Our aim is a crystal with an effective electron mass of 0.334 mₑ, within 0.010 mₑ, among 11 crystals of space group P4/nmm. We calculate candidates one after the other with WC in FLEUR. Before these calculations, PBEsol relaxes all crystal structures. The following table collects the band gap of the candidates from earlier calculations.

\begin{tabular}{lr}
\hline
candidate & band gap (eV) \\
\hline
KLiTe & 2.48 \\
BaCuTeF & 0.84 \\
CsKS & 2.39 \\
KCdP & 0.57 \\
CaClF & 5.52 \\
BaAgTeF & 1.56 \\
NaCuS & 0.34 \\
RbLiS & 2.88 \\
KLiS & 3.16 \\
NaLiS & 3.11 \\
BaCuSeF & 1.33 \\
\hline
\end{tabular}

Among crystals of space group P4/nmm, a larger band gap mostly goes with a larger effective electron mass, according to earlier results. The search uses this to pick candidates.

For NaCuS, the first candidate, we get 0.106 mₑ. We are below the target and move to a larger band gap: KLiTe, at 2.48 eV, yields 0.238 mₑ. To bring the value up, we take KLiS, a crystal with a larger band gap of 3.16 eV. The result is 0.340 mₑ. With this result the crystal matches 0.334 mₑ, and the search stops after three runs.